Finding the biaxial strain in the (001) plane that gives Cu3AuSn4 (Pmma) a chosen density

At which biaxial strain in the (001) plane does the density of Cu3AuSn4 (Pmma) reach 9.118 g/cm³, within 0.020 g/cm³? We answer this with r2SCAN calculations in VASP. Our calculations admit no settings other than -2, -1, 0, +1 and +2 %.

The first run, at 0 %, gives 9.020 g/cm³. So far the value is too low. Given that stretching a crystal usually lowers its density, the search turns to -2 %, where the calculation yields 9.168 g/cm³.

From a linear estimate through the last two points, the target lies at about -1.3 %. At -1 %, the closest available setting, the calculation gives 9.108 g/cm³. Here the result reaches the target of 9.118 g/cm³ within the tolerance, and the search ends.